This search finds the biaxial strain in the (100) plane that brings the strain normal to the plane of ZrSi2GeO8 (P2/m) to -0.898 %, with a tolerance of 0.200 %. All runs were done with rigid-ion Morse in LAMMPS. Only the settings -2, -1, +1 and +2 % can be used here, so any value in between has to be judged from these runs.

A first calculation at +2 % returns -1.867 %. At this point the result is too low. It is known that a crystal that is stretched in a plane usually gets thinner across it. Following that, the next run uses +1 %, and the value there is -0.950 %. This is acceptably close to the target of -0.898 %, so the search is complete.